## Finding a crystal of chosen longitudinal speed of sound among crystals of four elements

The aim is to find, among 11 crystals of four elements, one with a longitudinal speed of sound of 4.5 km/s, to within 0.1 km/s. The longitudinal speed of sound is calculated with PBEsol in VASP, one candidate at a time. The mean atomic mass of each candidate is already known and is listed below.

```
candidate           mean atomic mass (u)
CsSrBr2Cl (Pm)                      83.2
ZnCdSn2As4 (I-4)                    89.4
Ba2TaAlO6 (P4/mmm)                  57.9
Sr2ZrHfO6 (P4/m)                    54.1
SrZnCuGe2 (I-4m2)                   72.4
BeCd3SeS3 (R3m)                     65.2
Rb2TaNbO6 (Fm-3m)                   54.1
CdHgTeSe (R3m)                     129.9
Al2In2Sb3As (Pmm2)                  90.5
AlGa2AsP2 (I-4m2)                   50.5
LaYP2O8 (I-4m2)                     34.8
```

For crystals of four elements, earlier data link a higher mean atomic mass to a lower longitudinal speed of sound in most cases, and this steers the selection. A first calculation, for CsSrBr2Cl, gives 2.7 km/s. As the value is below the target, Sr2ZrHfO6 is chosen next for its lower mean atomic mass of 54.1 u. It yields 6.7 km/s. By a linear estimate, the target corresponds to a mean atomic mass of about 70.1 u. Of the remaining candidates, SrZnCuGe2 is closest at 72.4 u. Its result is 4.5 km/s. The search ends with this crystal, which meets the target after three runs.